Target: volume per atom of GaBPN (P3m1) equal to 12.73 Å³ (tolerance 0.06 Å³). Varied: pressure. Method: rev-vdW-DF2, VASP 6.6.1. Calculations are available only at 0, 2, 4 and 6 GPa.

Starting value: 12.06 Å³ at 6 GPa. 4 GPa is chosen next. The value so far is too low, and pressure lowers the volume per atom. The run with 4 GPa gives 12.37 Å³. Fitting a straight line to the last two results puts the target near 1.7 GPa. The run at 2 GPa, the closest available setting, gives 12.76 Å³. The result matches 12.73 Å³ within the tolerance. The search ends after three runs.